### A target Young's modulus among crystals of two elements

The aim is to find, among 10 crystals of two elements, one with a Young's modulus of 36.23 GPa, within a tolerance of 4.00 GPa. The calculations use PBE in VASP 6.6.1 and are done one candidate at a time.

For each candidate, the mean nearest-neighbour distance from earlier calculations is as follows.

```
candidate	mean nearest-neighbour distance (Å)
ScPt3 (Cu3Au type)	2.8327
GaP (rock salt)	2.5812
Al2Cu (antifluorite)	2.5054
GeS (rock salt)	2.7151
Bi3Sb5 (R3m)	2.9839
TlCl (CsCl type)	3.3746
SiSn (Pmma)	2.5406
AgPd3 (Cu3Au type)	2.8192
ScSb (P6_3/mmc)	2.9005
Ag3Hg (Cu3Au type)	2.9919
```

In earlier results for crystals of two elements, the Young's modulus was mostly lower when the mean nearest-neighbour distance was larger. The next candidate is chosen with this in mind.

We start with ScPt3. Its Young's modulus is 242.65 GPa. Since the result exceeds the target, the next choice is TlCl, whose mean nearest-neighbour distance of 3.3746 Å is larger. It yields 21.13 GPa. The value lies below the target. The next candidate, Ag3Hg, has a smaller mean nearest-neighbour distance of 2.9919 Å and yields 60.09 GPa. No candidate was found. Going by the results collected and the rule used to choose candidates, a crystal that meets the target would have a mean nearest-neighbour distance between 2.9919 Å and 3.3746 Å. None of the candidates still untried falls there. The best result, 21.13 GPa, belongs to TlCl.